**Which thickness of a film with (100) faces gives SnO2 (rutile) the electron affinity we want?**

Calculations with PBE, run in CP2K 2026.2, are used here to find the thickness of a film with (100) faces that brings the electron affinity of SnO2 (rutile) to 7.27 eV within 0.02 eV. Runs are possible at 7.2, 9.7, 12.1 and 14.5 Å, and at no other settings.

To begin with, a calculation at 7.2 Å yields 6.88 eV.
A shortfall at the very edge of the range tells us where not to look. The search therefore continues on the one remaining side with 12.1 Å, which returns 7.16 eV.
That was a move in the right direction, only too short. A run further on, at 14.5 Å, yields 7.27 eV.
This lands close enough to the target of 7.27 eV, and the search stops there.

All the runs mentioned so far appear in the table below, listed in the order in which they were made.

```
thickness (Å),electron affinity (eV)
7.2,6.88
12.1,7.16
14.5,7.27
```